Out of 14 films that contain arsenic, we look for a crystal whose band gap comes to 1.405 eV, allowing 0.060 eV. Its band gap is computed candidate by candidate with PBEsol in GPAW. Before the search begins, it helps to recall the mean nearest-neighbour distance of each candidate, which earlier calculations have already provided. These values are given in the following table.

\begin{tabular}{lrrr}
\hline
candidate & crystal structure & film & mean nearest-neighbour distance (Å) \\
\hline
AlIn2As3(100) & I-4m2 & 10.5 Å & 2.54 \\
ZnGeAs2(11-20) & R3m & 4.0 Å & 2.37 \\
Ga3In2As5(100) & C2 & 4.6 Å & 2.58 \\
K2Be2AsP(11-20) & P-6m2 & 5.7 Å & 2.42 \\
Ga2InSbAs2(11-20) & P3m1 & 4.2 Å & 2.48 \\
AlGa2Sb2As(100) & Imm2 & 8.5 Å & 2.55 \\
Mn3Sb2As(10-10) & – & 10 Å, As at the surface & 2.60 \\
Al2BAsP2(100) & I-4m2 & 3.6 Å & 2.11 \\
SnAs(110) & – & 12 Å, Sn at the surface & 2.75 \\
GaIn2As3(100) & I-4m2 & 8.4 Å & 2.54 \\
AlGaInAs3(11-20) & P3m1 & 8.2 Å & 2.48 \\
Ti4ZnAs4Se(001) & I4/mmm & 7.6 Å & 2.48 \\
Al3As2P(010) & Cc & 17.9 Å & 2.39 \\
AlGa2As3(11-20) & P3m1 & 6.0 Å & 2.45 \\
\hline
\end{tabular}

Since earlier results for films that contain arsenic show that a larger mean nearest-neighbour distance mostly goes with a smaller band gap, the mean nearest-neighbour distance of each candidate serves as a guide in choosing which one to try.

The search begins with Ti4ZnAs4Se(001), which yields 0.000 eV.

Because the last value is too low, the next candidate should have a smaller mean nearest-neighbour distance. Al2BAsP2(100), at 2.11 Å, is chosen and yields 1.433 eV.

This is within the tolerance around the target of 1.405 eV, so the crystal sought has been found.